Among 11 crystals of three elements, a crystal with a heat capacity at 300 K of 19.6 J/(K·mol of atoms) is sought, within a tolerance of 0.2 J/(K·mol of atoms). Each candidate is calculated in turn, with PBEsol in VASP. As a guide, the mean atomic mass of each candidate is tabulated below.

| candidate | structure | mean atomic mass (u) |
|---|---|---|
| Mg4Te3Se | Cm | 70 |
| BaFe2As2 | I4/mmm | 80 |
| V2MoB6 | R-3m | 29 |
| Mg8Si3Ge | Pm-3m | 29 |
| TlAgS | Pnma | 115 |
| LiGaO2 | R-3m | 27 |
| TaGaRu2 | Heusler | 113 |
| Ni2SiGe3 | Pn-3m | 61 |
| YScS2 | P4/mmm | 49 |
| ZnCd3Te4 | P-43m | 114 |
| NbCu3Se4 | P-43m | 75 |

The choice is guided by a trend seen in earlier results for crystals of three elements: where the mean atomic mass is higher, the heat capacity at 300 K is mostly higher as well. For TaGaRu2, the first candidate, the calculation gave 23.7 J/(K·mol of atoms). The result exceeds the target. The next candidate is therefore YScS2, whose mean atomic mass is lower at 49 u. Its result was 23.5 J/(K·mol of atoms). The value lies above the target. The next calculation was for LiGaO2, which has a lower mean atomic mass (27 u), and the result was 19.7 J/(K·mol of atoms). This identifies the crystal in question, and no further candidates were examined.